The search looks among 9 crystals that contain oxygen for one with a band gap of 2.37 eV, within 0.09 eV. Candidates are calculated one by one with PBE in the unnamed plane-wave code.

The table lists the formation energy of each candidate from earlier calculations.

| candidate | formation energy (eV/atom) |
|---|---|
| HfTiZn2O6 (C2/m) | -2.446 |
| Ge2Sn2TeO (P4mm) | -0.010 |
| ZrTiPb2O6 (R3m) | -2.374 |
| MgZn2O3 (P6_3mc) | -1.822 |
| TiSi2SnO8 (Cmmm) | -2.345 |
| Li2PdO2 (C2/c) | -1.066 |
| CdNi3Ge4O8 (Pm) | -0.779 |
| ScNbPb2O6 (Pmm2) | -2.280 |
| Ni3SO6 (R3) | -0.627 |

Earlier data on crystals that contain oxygen show that the band gap is mostly smaller where the formation energy is higher. This holds for crystals that contain oxygen and directs the search. The search starts with CdNi3Ge4O8, which gives 0.00 eV. Since the value is below the target, HfTiZn2O6 is chosen for its lower formation energy of -2.446 eV/atom. Its result is 2.33 eV. After two runs, HfTiZn2O6 gives 2.33 eV, which meets the target of 2.37 eV.